# Finding the biaxial strain in the (0001) plane at which MoN (NiAs type) reaches a target Fermi velocity

Which biaxial strain in the (0001) plane gives MoN (NiAs type) a Fermi velocity of 7.036 ×10⁵ m/s, allowing 0.020 ×10⁵ m/s? The answer comes from calculations with PBEsol, run in Quantum ESPRESSO. Runs can only be done at 0, +0.75, +1.5 and +2.25 %. Nothing in between is available.

At 0 %, the first calculation yields 7.103 ×10⁵ m/s. With the first run at an extreme setting giving too high a value, there was only one way to go, and +0.75 % was run next, giving 7.034 ×10⁵ m/s. The target of 7.036 ×10⁵ m/s is met within the tolerance, and the search finishes after two runs.